Finding a crystal with the required change in volume per atom among boron-doped crystals that contain nitrogen

Problem: which of the 13 boron-doped crystals that contain nitrogen has a change in volume per atom of -3.41 %, to within 0.20 %? The change in volume per atom is calculated with PBEsol in VASP, one candidate at a time. The candidates and their distances to the site's neighbours, as found in earlier calculations, are given in the table.

```json
[
  {"candidate": "Al5InN6", "crystal structure": "Cm", "defect": "B-doped, cell of 24 atoms", "mean distance to neighbours (Å)": 1.703},
  {"candidate": "Zr2NbN3", "crystal structure": "P-3m1", "defect": "B-doped, cell of 24 atoms", "mean distance to neighbours (Å)": 2.297},
  {"candidate": "TiTaCN", "crystal structure": "R3m", "defect": "B-doped, cell of 28 atoms", "mean distance to neighbours (Å)": 2.179},
  {"candidate": "TaCr3CN3", "crystal structure": "P3m1", "defect": "B-doped, cell of 32 atoms", "mean distance to neighbours (Å)": 2.172},
  {"candidate": "Zr2HfTiN2", "crystal structure": "Amm2", "defect": "B-doped, cell of 24 atoms", "mean distance to neighbours (Å)": 2.290},
  {"candidate": "HfTi2CN2", "crystal structure": "I4/mmm", "defect": "B-doped, cell of 30 atoms", "mean distance to neighbours (Å)": 2.216},
  {"candidate": "Hf4CN3", "crystal structure": "Cmmm", "defect": "B-doped, cell of 32 atoms", "mean distance to neighbours (Å)": 2.288},
  {"candidate": "SiGe5N8", "crystal structure": "R-3m", "defect": "B-doped, cell of 28 atoms", "mean distance to neighbours (Å)": 1.723},
  {"candidate": "ZrHf3N4", "crystal structure": "P4/mmm", "defect": "B-doped, cell of 32 atoms", "mean distance to neighbours (Å)": 2.268},
  {"candidate": "Zr3HfN4", "crystal structure": "Pm-3m", "defect": "B-doped, cell of 32 atoms", "mean distance to neighbours (Å)": 2.288},
  {"candidate": "Ta4CN", "crystal structure": "P-3m1", "defect": "B-doped, cell of 24 atoms", "mean distance to neighbours (Å)": 2.204},
  {"candidate": "Hf2TiCN2", "crystal structure": "P3m1", "defect": "B-doped, cell of 24 atoms", "mean distance to neighbours (Å)": 2.229},
  {"candidate": "Ga3AlN4", "crystal structure": "P-43m", "defect": "B-doped, cell of 32 atoms", "mean distance to neighbours (Å)": 1.644}
]
```

We are guided by earlier results for boron-doped crystals that contain nitrogen: where the distance to the site's neighbours is larger, the change in volume per atom is mostly larger as well. We begin with B-doped TaCr3CN3, which gives 0.57 %. Too high. We therefore take B-doped Al5InN6, whose distance to the site's neighbours is smaller (1.703 Å), and obtain -3.66 %. Linearly, the target corresponds to a distance to the site's neighbours of about 1.731 Å. Among the remaining crystals, B-doped SiGe5N8, with 1.723 Å, is nearest. It gives -3.40 %. The result agrees with the target of -3.41 % within the tolerance, so this is the crystal sought.